# Tuning the volume per atom of TiO2 (rutile) by uniaxial strain along z

I want the uniaxial strain along z at which the volume per atom of TiO2 (rutile) reaches 10.98 Å³, within 0.02 Å³. I calculate it with PBE in the unnamed plane-wave code. My choice is limited to 0, +0.6, +1.2, +1.8, +2.4 and +3 %.

First run, at +1.2 %: 10.78 Å³. So far the result is too low. I know that stretching a crystal usually gives it more volume. That points to +1.8 %, and there I got 10.84 Å³. A straight line through the last two runs reaches the target at about +3.20 %. The nearest setting available is +3 %, which gives 10.97 Å³. That is within the tolerance, so I stop here.